This section identifies which of 10 crystals that contain calcium reaches a formation energy of −3.4444 eV/atom to within 0.0900 eV/atom. Each candidate is calculated in turn with PBEsol in GPAW 26.7.0.

Earlier calculations provide the volume per atom of each candidate, listed as follows.

```json
[
  {"candidate": "CaHfCu7Hg3 (Pm)", "volume per atom (Å³)": 16.4},
  {"candidate": "BaCaMgTeO6 (F-43m)", "volume per atom (Å³)": 12.6},
  {"candidate": "CaMgPb2P4 (I-4)", "volume per atom (Å³)": 28.2},
  {"candidate": "Ca3ZnF8 (Pm-3m)", "volume per atom (Å³)": 12.5},
  {"candidate": "CaBi2 (Cmcm)", "volume per atom (Å³)": 29.9},
  {"candidate": "Ca4SiGe7 (R3m)", "volume per atom (Å³)": 23.3},
  {"candidate": "SrCaH4 (P4/mmm)", "volume per atom (Å³)": 14.5},
  {"candidate": "Ca3BN3 (P4/mmm)", "volume per atom (Å³)": 14.3},
  {"candidate": "Ca2BiSbO6 (C2/m)", "volume per atom (Å³)": 13.9},
  {"candidate": "Ca4SeO3 (Pm-3m)", "volume per atom (Å³)": 17.2}
]
```

Earlier results for crystals that contain calcium link a larger volume per atom to a higher formation energy in most cases, and the candidates are chosen accordingly.

The calculation begins with Ca4SeO3 and yields −2.3950 eV/atom. To lower the result, we select Ca3ZnF8, with a smaller volume per atom of 12.5 Å³. Its value is −3.4680 eV/atom. It is the crystal that was looked for, and the search ends here.